**Reaching a set mean nearest-neighbour distance in LaTl (CsCl type) by varying the share of Tl replaced by Zn**

I looked for the share of Tl replaced by Zn at which the mean nearest-neighbour distance of LaTl (CsCl type) hits 3.2700 Å (tolerance 0.0070 Å), using PET-OMat-S in UPET 0.3.1. Runs are only available at 0, 33.3, 66.7 and 100 %.

At 0 % the result is 3.4537 Å.

The value from the first run, at the edge of the available settings, is too high. That leaves one direction only, and 66.7 % gives 3.2881 Å.

Not far enough yet. Going further, to 100 %, gives 3.2553 Å.

The target of 3.2700 Å lies between the results for 66.7 % and 100 %, which are adjacent settings, yet neither is within the tolerance. 100 % comes closest at 3.2553 Å. Linear interpolation puts the crossing near 85 %.